Which of 11 crystals of space group P6_3mc has a band gap of 3.9 eV, within 0.1 eV? We calculate the band gap one candidate at a time with PBEsol in VASP 6.6.1.

For each candidate, we already know the formation energy from previous calculations. The table collects these values.

| candidate | formation energy (eV/atom) |
|---|---|
| Al4AsP3 | −0.53 |
| CdCo2O3 | −0.70 |
| AlGa2N3 | −0.92 |
| NbSiC2 | 0.13 |
| MgZnSe2 | −0.92 |
| KHgAs | −0.29 |
| CuCNO | −0.12 |
| SiPbC2 | 0.82 |
| Al5AsC3 | −0.04 |
| TiSnO4 | −2.18 |
| RbCdI3 | −1.09 |

The choice of candidates follows earlier results for crystals of space group P6_3mc, in which those with a higher formation energy mostly show a smaller band gap. Our first calculation, for CuCNO, yields 1.4 eV. The result is too low. Next comes TiSnO4, whose formation energy is lower at −2.18 eV/atom, and it yields 3.9 eV. This crystal matches the target of 3.9 eV, and the search ends.